The question is which of 12 films that contain carbon has an ionisation energy of 4.0 eV, within 0.1 eV. We calculate the ionisation energy for one candidate at a time, with r2SCAN in VASP.

The table below lists the mean nearest-neighbour distance of each candidate, known from earlier calculations.

| candidate | crystal structure | film | mean nearest-neighbour distance (Å) |
|---|---|---|---|
| Si3Ge4C(11-20) | P3m1 | 7.5 Å | 2.20 |
| CO2(100) | P4_12_12 | 6.0 Å | 1.28 |
| CdSiTeC(11-20) | R3m | 7.8 Å | 2.07 |
| MgC2(001) | I4/mmm | 14.1 Å | 1.57 |
| Si2GeSnC2(100) | I-4m2 | 3.5 Å | 1.95 |
| Si3Ge2C(11-20) | P3m1 | 3.6 Å | 2.07 |
| Mg2C(110) | antifluorite | 7.7 Å | 2.27 |
| SiC(100) | C2/m | 10.0 Å | 1.72 |
| Si6GeC(010) | Cm | 7.3 Å | 2.10 |
| SrC2(110) | I4/mmm | 5.8 Å | 1.76 |
| Ag2CO3(001) | P2_1/m | 4.9 Å | 1.56 |
| KSeCN(010) | Pbcm | 6.7 Å | 1.73 |

For films that contain carbon, earlier results indicate that the ionisation energy is mostly lower when the mean nearest-neighbour distance is larger. The next candidate is chosen with this in mind. For Ag2CO3(001), the first candidate, the ionisation energy is 5.9 eV. That is too high, so a crystal with a larger mean nearest-neighbour distance is next: Si2GeSnC2(100), with a mean nearest-neighbour distance of 1.95 Å. It gives 4.1 eV. The calculation for Si2GeSnC2(100) gives 4.1 eV, which meets the target of 4.0 eV. In total, two runs were needed.